Ionisation energy among films with (010) faces

We search 14 films with (010) faces for an ionisation energy of 5.26 eV, within 0.10 eV. The calculations use PW91 in VASP 6.6.1. One candidate is done at a time. The atomic positions and cells were relaxed with PBEsol before this step. Earlier calculations give the band gap of each candidate:

```
candidate         crystal structure                    film  band gap (eV)
ZrHfO4(010)                  P2_1/m                   7.1 Å           3.52
GeSnO4(010)                  P2_1/c                   4.6 Å           2.07
Ge2SnTe2Se(010)                  Cm                   6.3 Å           0.42
HfSiO4(010)                    Cmmm                  13.0 Å           1.57
Ta2O5(010)                     Cmmm                   6.5 Å           1.96
AlIn2P3(010)                   Imm2                  18.2 Å           1.26
SiSnSeO3(010)                     –  9 Å, Se at the surface           0.71
In3SbAsP(010)                  Imm2                   8.7 Å           0.68
Ga3SbAs2(010)                  Imm2                  12.3 Å           0.58
Sc2GeTe2Se2(010)               Imm2                   8.5 Å           0.56
CdAs(010)                      Pbca                  11.7 Å           0.49
YTaO4(010)                     P2/c                  16.3 Å           4.11
YNbO4(010)                     P2/c                  10.8 Å           3.13
Cu2GeS3(010)                     Cc                  16.7 Å           0.45
```

In films with (010) faces, the ionisation energy is mostly higher where the band gap is larger. Earlier results show this, and we use it to choose.

1. Start with CdAs(010). Result: 4.66 eV.
2. Too low. Next comes a crystal with a larger band gap, AlIn2P3(010) (1.26 eV). Result: 5.32 eV.

The tolerance is met, so this is the crystal we wanted.